## Search among crystals of three elements for a target volume per atom

Among 12 crystals of three elements, one with a volume per atom of 15.13 Å³ is sought. The tolerance is 0.50 Å³. Calculations use PBEsol in VASP and cover one candidate per run. The mean atomic mass is available for all candidates. The table shows it.

| candidate | structure | mean atomic mass (u) |
|---|---|---|
| LaIr3B2 | P6/mmm | 123 |
| LaAgS2 | P4/nmm | 78 |
| SrY2Bi2 | C2/m | 137 |
| LiPbO3 | R3c | 52 |
| Pd3PbC | Pm-3m | 108 |
| CaH2O2 | P-3m1 | 15 |
| Au2SnO3 | P3m1 | 93 |
| LaGaNi4 | P-6m2 | 74 |
| NaRhTe | P-6m2 | 84 |
| GaInAs2 | P1 | 84 |
| Ga2PN | Cm | 46 |
| NaFeN | P6_3mc | 31 |

The choice of candidates relies on earlier results for crystals of three elements. There, the volume per atom mostly rises with the mean atomic mass. Those with a higher mean atomic mass mostly have a larger volume per atom.

First, CaH2O2 is tried. Its volume per atom is 10.38 Å³. The result falls short. The search moves to a higher mean atomic mass. The candidate is Ga2PN, at 46 u. The result is 15.25 Å³. This crystal matches the target of 15.13 Å³. The search is complete after two runs.